Following the mean nearest-neighbour distance of Ni2Pt2SiGe3 (Pm) as the biaxial strain in the (010) plane changes, up to the target value

Here the task is to find which biaxial strain in the (010) plane gives Ni2Pt2SiGe3 (Pm) a mean nearest-neighbour distance of 2.4179 Å, within 0.0006 Å, and SevenNet-0 calculations in SevenNet 0.13.0 do the work. What we have to work with is a fixed set of settings, namely -1.5, 0, +1.5 and +3 %.

The first run is at 0 %, and it comes out at 2.4200 Å. What we have so far is too high. Physics helps here: stretching a crystal usually moves its atoms apart. Following that, the next setting is −1.5 %, and it gives 2.4175 Å. That result is within the tolerance, and the search ends.